The aim is to identify, from 10 crystals of space group P6_422, a crystal whose band gap equals 2.707 eV with a tolerance of 0.300 eV. Candidates are calculated one after another with r2SCAN in the unnamed code.

The table below gives the mean nearest-neighbour distance of each candidate, taken from previous calculations.

| candidate | mean nearest-neighbour distance (Å) |
|---|---|
| SiO2 | 1.608 |
| WPb2 | 2.968 |
| NbSi2 | 2.576 |
| CrSi2 | 2.452 |
| WSn2 | 2.904 |
| GeO2 | 1.728 |
| VSi2 | 2.472 |
| CO2 | 1.384 |
| ZnTe | 2.691 |
| SnO2 | 1.925 |

Earlier results for crystals of space group P6_422 indicate that those with a larger mean nearest-neighbour distance mostly have a smaller band gap, and this trend guides the choice of candidates.

The search starts with GeO2, yielding 4.033 eV.

The result is above the target, so SnO2, with a larger mean nearest-neighbour distance of 1.925 Å, is calculated next and gives 2.615 eV.

The result agrees with 2.707 eV within the tolerance, so this crystal is the one sought.